Here the task is to find, among 8 crystals of space group Cm, a crystal with a Debye temperature of 358.14 K, within 5.00 K. The Debye temperature is calculated in MACE with MACE-MPA-0, candidate by candidate. The candidates and their known mean atomic masses are as follows.

| candidate | mean atomic mass (u) |
|---|---|
| Ta3Nb4VC5N3 | 66.7 |
| LaLu3Y2O9 | 65.7 |
| AlGa7As7P | 66.9 |
| LuY3O6 | 53.8 |
| Ga5SbAs4 | 77.0 |
| MgCuO2 | 30.0 |
| Al2Ga2InAs2P3 | 55.1 |
| Mg3CdO4 | 31.2 |

Among crystals of space group Cm, a higher mean atomic mass has mostly gone together with a lower Debye temperature in earlier results, and the choice of candidates follows this trend. Ga5SbAs4 is taken first, with a result of 270.98 K. The result is too low. The next candidate therefore has a lower mean atomic mass: LuY3O6, at 53.8 u, which gives 357.50 K. The value matches 358.14 K within the tolerance, so this is the crystal sought.